The question is which strain along [100] under uniaxial stress brings the minimum direct gap of Hf3TiO8 (Immm) to 2.664 eV, within 0.010 eV. It is answered by PBEsol calculations carried out with VASP. Runs are available at -3, -1.5, 0, +1.5 and +3 % and at no intermediate or further settings.

A first run at 0 % results in 2.591 eV.

Because the value is too low and one point does not give the direction, the next run is at -3 %. The result is 2.670 eV.

Since this is close enough to 2.664 eV, the search is complete.